At which biaxial strain in the (0001) plane does the minimum direct gap of AlGa2InO6 (P-3m1) come to 2.347 eV, give or take 0.009 eV? We answer this with PBE runs in GPAW. Structures come from an earlier relaxation with PBEsol. The available settings are limited to -1, -0.5, 0, +0.5 and +1 %, and the answer must be sought among these.

At 0 % the first run comes out at 2.283 eV. That falls short, but one run isn't enough to pick a direction. At -1 % we get 2.373 eV. Going by a linear estimate, about -0.71 %. The nearest setting is -0.5 %, giving 2.328 eV. Neither -1 % nor -0.5 % gets within the tolerance of the target, although 2.347 eV lies between their results and the two settings are neighbours. The nearer one is -0.5 %, with 2.328 eV. A straight line through both results crosses 2.347 eV at about -0.71 %.